## Searching among crystals that contain oxygen for a given band gap

Among 11 crystals that contain oxygen, we look for one whose band gap comes to 3.120 eV, allowing 0.200 eV. The band gap is obtained with PBEsol in Quantum ESPRESSO 7.5, candidate by candidate.

The table that follows lists the formation energy of each candidate, taken from earlier calculations.

```
candidate	structure	formation energy (eV/atom)
LiInO	P4/mmm	-1.1650
ScIn3Si4O14	C2	-2.5742
ZrHf3O8	C222	-3.5657
ScAlCu2O4	P-6m2	-2.2100
La2ScAlO6	P4/mbm	-3.4859
Ba3Zr2O7	I4/mmm	-3.2768
Li2WO4	spinel	-2.2585
Ba2HfNbO6	P4/mmm	-3.1922
CoPtO2	R-3m	-0.9292
Li2CdGeO4	C2/m	-1.7145
Cs6I4O	R-3c	-1.5703
```

Among crystals that contain oxygen, a higher formation energy has mostly gone together with a smaller band gap in earlier results, and the search makes use of this.

The search starts with Ba2HfNbO6. Its band gap is 0.000 eV. Below the target as it is, this result calls for a crystal with a lower formation energy. The choice falls on ZrHf3O8, with −3.5657 eV/atom, which gives 4.299 eV. The linear estimate from the last two results is a formation energy of about −3.4633 eV/atom. Closest to this among those left is La2ScAlO6 at −3.4859 eV/atom, giving 3.427 eV. With the last value too high, Ba3Zr2O7 is taken next, as its formation energy (−3.2768 eV/atom) is higher. The calculation yields 3.145 eV. The crystal sought is therefore this one, found within the tolerance of the target after four runs.